## Finding the biaxial strain in the (001) plane that gives Si5GeSnC5 (Cm) the wanted strain normal to the plane

At which biaxial strain in the (001) plane does the strain normal to the plane of Si5GeSnC5 (Cm) reach -0.430 %, within 0.100 %? To answer this, we ran PBEsol calculations in the unnamed plane-wave code. The available runs cover -2, -1, +1 and +2 %, and nothing in between or beyond.

A first calculation at -1 % comes out at 0.497 %. So far the result is too high. We know that a crystal that is stretched in a plane usually gets thinner across it, so the search moves to +1 %. That run gives -0.482 %. That is within the tolerance, so the search stops here. An interpolation between the runs puts the exact value of -0.430 % at about +0.89 %.